Which of 10 crystals that contain niobium has a Debye temperature of 433 K, within 10 K? The Debye temperature is calculated for one candidate at a time with CHGNet 0.3.0 in the chgnet package.

Before the search starts, the volume per atom of the candidates is already available from earlier calculations. The values are collected here.

```
candidate           volume per atom (Å³)
NbW2O8 (Cmmm)                      12.24
HfTi2NbO8 (Cmmm)                   11.62
NbRu3 (Cu3Au type)                 15.01
LiNbO3 (R-3)                       11.69
TaNbV2O8 (P-1)                     11.57
ZrTi2NbO8 (C2/m)                   11.78
ZrHfNbMoO8 (P2)                    14.21
TaNbVMoO8 (Cmm2)                   12.09
NbSi2 (P6_222)                     14.76
NbGe2 (P6_222)                     16.54
```

A guide for the search comes from earlier results for crystals that contain niobium. Within this group, a larger volume per atom mostly goes with a lower Debye temperature.

NbGe2 is calculated first, and its Debye temperature is 275 K. Since the value is too low, the next crystal should have a smaller volume per atom. The choice is ZrHfNbMoO8, at 14.21 Å³, and it yields 282 K. Because the last result falls short of the target, TaNbVMoO8 is taken next for its smaller volume per atom of 12.09 Å³. Its result is 392 K. The result lies below the target, which points to a smaller volume per atom. The next candidate is TaNbV2O8, with 11.57 Å³, and it gives 438 K. With this the search is complete. This crystal meets the target of 433 K within the tolerance.